At which biaxial strain in the (10-10) plane does the in-plane stress of Si (P6_3/mmc) come to 1.141 GPa, within 0.200 GPa? Calculations with LDA in CP2K answer this. For this exercise, the available settings are limited to -1, -0.5, +0.5 and +1 %.

The first run, at -1 %, gives -2.317 GPa. So far the result is too low, and it is known that more stretching needs more tensile stress. The search therefore continues with -0.5 % and obtains -1.145 GPa. A straight line through the last two runs reaches the target at about +0.48 %. The nearest available setting is +0.5 %, which gives 1.101 GPa. That is close enough to 1.141 GPa to lie within the tolerance, so the search stops after three runs.